Adjusting pressure in Sr2Al5Ga3 (P2) until the lattice parameter c matches the target

Goal: a lattice parameter c of 6.25 Å for Sr2Al5Ga3 (P2), within 0.01 Å, by tuning the pressure. Calculations: PBEsol in GPAW. The settings open to me are 0, 1, 2, 3 and 4 GPa, and nothing else.

I started at 0 GPa and got 6.31 Å. The current value is too high, and pressure usually shortens the lattice parameters. That points me to 2 GPa, which came out at 6.25 Å. This one is within tolerance: 6.25 Å at 2 GPa, after two runs.